Among 9 crystals that contain nitrogen, we look for a maximum lasting d-shell moment of 0.097 μB. A deviation of up to 0.004 μB is accepted. Candidates are calculated one by one with PBEsol+DMFT, using w2dynamics. The structures used here come from an earlier relaxation with r2SCAN. The calculations assume a paramagnet at 600 K.

Each candidate's maximum instantaneous d-shell moment has been calculated before. The values are listed below.

```
candidate  structure  max. instantaneous moment of a d shell (μB)
TiTaCN          Pmm2                                         1.51
VSb3N5            Cm                                         1.58
TiMoN           Imma                                         1.73
Ta3NbN5           Cm                                         1.56
TiGeN2O           Cc                                         1.27
Ta2Nb2VN5      P-6m2                                         1.69
WMo3N4         P-6m2                                         1.70
Zr2RuN3        P-3m1                                         1.30
CaTiN2          P3m1                                         1.32
```

For crystals that contain nitrogen, a larger maximum instantaneous d-shell moment mostly means a larger maximum lasting d-shell moment. We use this to choose the next candidate.

First candidate: TiGeN2O. Result: 0.016 μB.

Below the target. Next candidate: Ta3NbN5, with a larger maximum instantaneous d-shell moment of 1.56 μB. Result: 0.041 μB.

The result is below the target. Next: a crystal with a larger maximum instantaneous d-shell moment, namely TiMoN (1.73 μB). Result: 0.108 μB.

A straight line through the last two results puts the target at a maximum instantaneous d-shell moment of about 1.70 μB. Of the remaining candidates, WMo3N4 comes nearest (1.70 μB). It gives 0.097 μB.

This is the crystal we wanted. It took four runs.